The aim here is to find the strain along [1-100] under uniaxial stress at which MnAlNi (P6_3/mmc) has a mean nearest-neighbour distance of 2.438 Å, within 0.001 Å, using PBE calculations in VASP. Runs are possible at -1, 0, +1 and +2 % and at no other setting.

The first run, at 0 %, gives 2.447 Å.

Because stretching a crystal usually moves its atoms apart and the current value is too high, the workflow selects -1 % as the next setting. It returns 2.438 Å. This meets the target of 2.438 Å within the tolerance, which concludes the search.